Among 13 point defects in crystals that contain oxygen, we look for one with a change in volume per atom of 2.442 %, within 0.200 %. We calculate candidates one by one with PBEsol in the unnamed code.

Earlier calculations give the distance to the site's neighbours of each candidate:

| candidate | crystal structure | defect | mean distance to neighbours (Å) |
|---|---|---|---|
| BaLa2PdO5 | P4/mbm | Fe-doped, cell of 36 atoms | 1.945 |
| LuScSi2O7 | C2 | Sb-doped, cell of 44 atoms | 2.032 |
| MgZn2O3 | I-4m2 | Al-doped, −2.4% biaxial strain in the (001) plane, cell of 30 atoms | 1.791 |
| CsTe2O6 | R-3m | As-doped, cell of 36 atoms | 1.885 |
| YGaO3 | P6_3cm | Sn-doped, cell of 30 atoms | 2.120 |
| AlAgO2 | Pna2_1 | Cd-doped, cell of 32 atoms | 2.151 |
| AlGa3O6 | R3 | 16.7% Ge | 2.078 |
| Mg3Zn2O5 | I4/mmm | 10% In | 2.186 |
| Mg5Zn3O8 | R3m | 12.5% F | 2.381 |
| HfNb3O6 | R-3 | Ta-doped, cell of 40 atoms | 2.016 |
| Nb4O5 | P4_2/nmc | Ti-doped, cell of 36 atoms | 2.067 |
| SnSiO4 | I-4 | Sb-doped, cell of 30 atoms | 1.957 |
| SrTiO3 | cubic perovskite | F-doped, cell of 40 atoms | 2.057 |

Among point defects in crystals that contain oxygen, a larger distance to the site's neighbours mostly goes with a larger change in volume per atom, according to earlier results. This guides our next pick.

1. First we calculate F-doped SrTiO3, which gives a change in volume per atom of 0.529 %.
2. We need a higher value, so we choose Cd-doped AlAgO2, with a larger distance to the site's neighbours of 2.151 Å. Its result is 2.727 %.
3. A linear estimate from the last two results points to a distance to the site's neighbours of about 2.139 Å. We take Sn-doped YGaO3, at 2.120 Å the closest remaining candidate, and obtain 2.848 %.
4. Against the rule of thumb, Sn-doped YGaO3 leaves us further from the target, which shows the limits of the distance to the site's neighbours as a guide. We need a lower value, so we choose AlGa3O6 with 16.7% Ge, with a smaller distance to the site's neighbours of 2.078 Å. Its result is 2.527 %.

That value matches the target, 2.442 %, and the search ends after four runs.